We are looking for a crystal among 13 crystals that contain titanium whose formation energy is −0.37 eV/atom, give or take 0.04 eV/atom. Each candidate is calculated separately with PET-OMat-S in UPET.

Earlier calculations give the mean nearest-neighbour distance for each of the candidates, as listed below.

```json
[
  {"candidate": "TiGa3In2Sb6 (Pmm2)", "mean nearest-neighbour distance (Å)": 2.7331},
  {"candidate": "TiTaNb5Ru7 (Amm2)", "mean nearest-neighbour distance (Å)": 2.6641},
  {"candidate": "CaTiGa4 (P6/mmm)", "mean nearest-neighbour distance (Å)": 2.6961},
  {"candidate": "ZrTiAs2 (P-6m2)", "mean nearest-neighbour distance (Å)": 2.6260},
  {"candidate": "ZrHf2TiN4 (Cmmm)", "mean nearest-neighbour distance (Å)": 2.2207},
  {"candidate": "TiMoSi4 (Amm2)", "mean nearest-neighbour distance (Å)": 2.5211},
  {"candidate": "TiNiBi2S6 (R3)", "mean nearest-neighbour distance (Å)": 2.4579},
  {"candidate": "ZrTi3Si4Ge4 (C2)", "mean nearest-neighbour distance (Å)": 2.5983},
  {"candidate": "TiAlCoRh (P4mm)", "mean nearest-neighbour distance (Å)": 2.5678},
  {"candidate": "Ti8Ge7C (F-43m)", "mean nearest-neighbour distance (Å)": 2.3647},
  {"candidate": "TiAl (Cmcm)", "mean nearest-neighbour distance (Å)": 2.6577},
  {"candidate": "HfTi2Mo3N6 (P3m1)", "mean nearest-neighbour distance (Å)": 2.1740},
  {"candidate": "MgTiTlAg (F-43m)", "mean nearest-neighbour distance (Å)": 2.9449}
]
```

Within crystals that contain titanium, earlier results link the two properties. Crystals with a larger mean nearest-neighbour distance mostly have a higher formation energy, and we pick the next candidate with this in mind.

The search begins with TiGa3In2Sb6. Its formation energy is −0.05 eV/atom. To bring the result down, we choose ZrTi3Si4Ge4, whose mean nearest-neighbour distance of 2.5983 Å is smaller. Its result is −0.47 eV/atom. A straight line through the last two results puts the target at a mean nearest-neighbour distance of about 2.6304 Å. Among the remaining candidates, ZrTiAs2 comes nearest (2.6260 Å), and it gives −1.02 eV/atom. The result for ZrTiAs2 breaks the rule of thumb, a reminder that the mean nearest-neighbour distance is not the only factor. The search continues. To bring the result up, we choose CaTiGa4, whose mean nearest-neighbour distance of 2.6961 Å is larger. Its result is −0.31 eV/atom. From a straight line through the last two results, the target should sit at a mean nearest-neighbour distance of about 2.6902 Å. TiTaNb5Ru7, with 2.6641 Å, is the nearest remaining candidate and gives −0.28 eV/atom. The result for TiTaNb5Ru7 breaks the rule of thumb, a reminder that the mean nearest-neighbour distance is not the only factor. The search continues. We are above the target. The next crystal, TiAl, has a smaller mean nearest-neighbour distance (2.6577 Å) and gives −0.36 eV/atom. This is the one we were looking for, found after six runs.